**Screening films with (110) faces by ionisation energy**

Among 12 films with (110) faces, we look for an ionisation energy of 4.891 eV, with a tolerance of 0.100 eV. The ionisation energy is calculated with PBEsol in SIESTA 5.4.2, one crystal after another. The crystal structures were relaxed beforehand with PBE. From earlier calculations, the candidates have the following band gaps.

```
candidate       crystal structure             film  band gap (eV)
GaN(110)              zinc blende            4.8 Å           1.23
GaAs(110)             zinc blende           16.3 Å           0.74
CsNaAu2(110)               P4/mmm            5.6 Å           0.29
NbBO4(110)               I4_1/amd            8.9 Å           2.55
GaP(110)              zinc blende           15.6 Å           1.08
CsTlICl(110)                 P4mm            7.0 Å           3.37
ScAlN2(110)                P4/mmm            8.7 Å           1.29
Ba2ZnMoO6(110)              Fm-3m            5.8 Å           2.17
MgGeP2(110)                 I-42d            4.1 Å           1.31
Al2O3(110)                   C2/m           11.4 Å           3.16
TlAs(110)             zinc blende            9.0 Å           0.32
GeSn(110)             zinc blende  6.6 Å, H-capped           0.96
```

For films with (110) faces, earlier results suggest that the band gap and the ionisation energy tend to rise together. That helps in choosing which candidate to try. Our first choice is GaN(110), with a result of 5.499 eV. This is too high, so we go to a crystal with a smaller band gap: GaAs(110), whose band gap is 0.74 eV. It gives 4.851 eV. This crystal is the one we were looking for.